The question is which biaxial strain in the (010) plane brings the minimum direct gap of ScAl2GaN4 (Pm) to 4.24 eV, within 0.04 eV. Runs with HSE06 in VASP 6.6.1 are used to find it. Structural relaxation preceded these calculations and was done with PBEsol. Each calculation must use one of the settings 0, +1.5, +3 and +4.5 %. Settings outside this list are not available.

The search begins at +1.5 %, which gives 4.50 eV. The result lies above the target. To find the direction, a second run follows at 0 %, giving 4.67 eV. The last step went the wrong way. The next run is at +3 %, on the other side. It gives 4.22 eV. This value is within the tolerance. The search ends after three runs.